The aim of this part of the work was to locate the biaxial strain in the (001) plane for which the Fermi velocity of MgAg (CsCl type) equals 12.488 ×10⁵ m/s within a tolerance of 0.007 ×10⁵ m/s. The calculations were carried out with PBE in VASP. Since runs are possible only at -1.5, 0, +1.5 and +3 %, the answer is restricted to these values.

We began at 0 %, where the calculation yields 12.631 ×10⁵ m/s. This value is too high, and since a single run does not show in which direction to proceed, a second calculation was performed at -1.5 %, giving 12.634 ×10⁵ m/s. Since the change went the wrong way, the following run was placed on the opposite side, at +1.5 %. It gives 12.550 ×10⁵ m/s. Drawing a straight line through the last two points suggests that the target is reached at roughly +3.7 %. At the nearest available setting, +3 %, the calculation yields 12.489 ×10⁵ m/s. This value lies within the tolerance, so the search was complete after four runs.